Determination of the thickness of a hydrogen-capped film with (11-20) faces that gives SiGe3 (P3m1) the required band gap

The thickness of a hydrogen-capped film with (11-20) faces is varied until the band gap of SiGe3 (P3m1) equals 2.066 eV to within 0.050 eV. Each run is a calculation with PBEsol in SIESTA. Calculations are available only at the following settings: 5.9, 7.9, 9.9 and 11.9 Å.

The first run, at 11.9 Å, gives 0.975 eV.

At the extreme setting used first, the computed value is too low. The remaining settings lie on a single side, and 7.9 Å is taken next. It gives 1.498 eV.

The direction of the last step was correct, though the target was not yet reached. A run at 5.9 Å, further along, yields 2.065 eV.

This result is within the tolerance, and the search ends after three runs.